How to search crystals that contain tungsten for a target Debye temperature

Our goal is a crystal with a Debye temperature of 367.8 K, within 10.0 K, chosen from 9 crystals that contain tungsten. The calculations use MACE-MPA-0 in MACE, and we run them for one candidate at a time.

Before we begin, it helps to look at the volume per atom of each candidate. The values come from earlier calculations and are shown below.

| candidate | structure | volume per atom (Å³) |
|---|---|---|
| AlW2 | Fmmm | 15.45 |
| TaRuWMo | F-43m | 15.89 |
| Co2W2BP | Pmn2_1 | 11.06 |
| WMo7N8 | P3m1 | 9.94 |
| Ta4Co2WMo | P4/mmm | 15.62 |
| WMo5C6 | Amm2 | 10.28 |
| NbW3 | P4/mmm | 16.51 |
| Re2WO9 | P-3m1 | 13.86 |
| WMoSbAsP2 | Pm | 17.06 |

Earlier calculations on crystals that contain tungsten show a trend that guides our choice: crystals of this kind with a larger volume per atom mostly have a lower Debye temperature.

The first candidate is WMo7N8. Its Debye temperature comes out as 679.9 K.

To bring the value down, a crystal with a larger volume per atom is needed. NbW3, with a volume per atom of 16.51 Å³, gives 366.8 K.

This lies close enough to 367.8 K, so the search ends with this crystal after two runs.